We look for the biaxial strain in the (001) plane at which the density of BaCaF4 (P4/mmm) reaches 3.984 g/cm³ within 0.008 g/cm³, and answer this with PBE calculations in GPAW 26.7.0. Only the settings 0, +1, +2 and +3 % are open to calculation.

We start at 0 % and obtain 4.087 g/cm³. The current result is too high. It is known that stretching a crystal usually lowers its density. The search accordingly steps to +1 %, where the value becomes 4.033 g/cm³. A straight line through the two latest results crosses the target near +1.9 %. We therefore calculate at +2 %, the nearest setting, and get 3.979 g/cm³. The value falls within the tolerance, and the search concludes here.